Using VASP 6.6.1 with PBEsol, 10 crystals of space group C2/m that contain gold are screened one at a time for a mean nearest-neighbour distance of 2.5512 Å, within 0.0300 Å.

Already available for all candidates is the mean atomic mass, shown below.

| candidate | mean atomic mass (u) |
|---|---|
| LiLa3Au2O6 | 76 |
| Hf4Al6CuAu | 95 |
| In2Ag2Au3Bi3 | 166 |
| NiAu | 128 |
| VAu4 | 168 |
| MgHf4Al6Au | 91 |
| In2Au3 | 164 |
| Co2AuBiO4 | 73 |
| AlCo2AuO4 | 51 |
| GaInAu2O4 | 80 |

For crystals of space group C2/m that contain gold, earlier results link a higher mean atomic mass to a larger mean nearest-neighbour distance in most cases. The choice of candidates follows that trend.

Co2AuBiO4 was calculated first and gives 2.0079 Å.

That is too low, so a crystal with a higher mean atomic mass is next: NiAu, with a mean atomic mass of 128 u. It gives 2.5356 Å.

The crystal meets the requirement, so no further candidates are checked. Total: two runs.